Calculations with EAM in LAMMPS determine which strain along [001] under uniaxial stress brings the transverse strain of FeCoNi (P2/m) to −0.23 %, within 0.03 %. Only the settings -1.6, -0.8, +0.8 and +1.6 % are accessible to the calculations.

The search starts at +0.8 %, which gives −0.17 %. With the result too high, the search turns to the side indicated by physics: a crystal that is stretched in one direction usually shrinks across it. Accordingly, +1.6 % is run next and returns −0.32 %. Final state of the search: no setting within the tolerance. The results for the neighbouring settings +0.8 % and +1.6 % enclose −0.23 %. Of the two, +0.8 % comes closest, at −0.17 %. The straight-line estimate for reaching the target is about +1.12 %.